### Searching crystals that contain magnesium for a wanted band gap

Our aim was to find a candidate among 9 crystals that contain magnesium with a band gap within 0.10 eV of 4.14 eV. The calculations were done one crystal at a time in GPAW with HSE06@PBE. Before these calculations, the crystal structures had been relaxed with PBE.

We already have the mean atomic mass for all candidates. It is given in the following table.

| candidate | mean atomic mass (u) |
|---|---|
| MgZnCd4O6 (P3m1) | 53 |
| Mg3ZnO4 (I4/mmm) | 25 |
| MgTaNbO6 (P4_2nm) | 44 |
| BaSrMg4Sb4 (P-3m1) | 81 |
| Mg4Te3Se (P3m1) | 70 |
| Mg3Zn5O8 (Imm2) | 33 |
| MgSnO3 (R32) | 38 |
| NaMgBO3 (C2/c) | 18 |
| MgBe2Pb2S5 (C2/m) | 62 |

For crystals that contain magnesium, a higher mean atomic mass usually goes along with a smaller band gap, based on earlier results. This helped us choose the next candidate.

1. First we calculated MgBe2Pb2S5: 0.93 eV.
2. Since this is too low, the next candidate should have a lower mean atomic mass. We chose NaMgBO3 (18 u) and got 5.36 eV.
3. A straight line through the last two results puts the target at a mean atomic mass of about 30 u. Of the candidates left, Mg3Zn5O8 comes nearest (33 u), and it gives 3.32 eV.
4. From a straight line through the last two results, the target lies at a mean atomic mass of about 27 u. The nearest candidate left is Mg3ZnO4, with 25 u, giving 4.19 eV.

This matches 4.14 eV within the tolerance, so the search is over.